# Tuning the in-plane stress of Li2O (antifluorite) by biaxial strain in the (111) plane

We look for the biaxial strain in the (111) plane at which the in-plane stress of Li2O (antifluorite) reaches −1.8 GPa, within 0.4 GPa, using rigid-ion Morse in LAMMPS. Any run has to use one of -1.6, -0.8, +0.8 and +1.6 %.

The first run, at −1.6 %, gives −4.0 GPa. The value so far is too low. Since more stretching needs more tensile stress, the next run uses +0.8 %, which gives 1.8 GPa. Linearly, the last two runs point to about −0.69 %. Running at −0.8 %, the nearest available, yields −2.0 GPa. That is close enough to the target of −1.8 GPa, and the search stops here.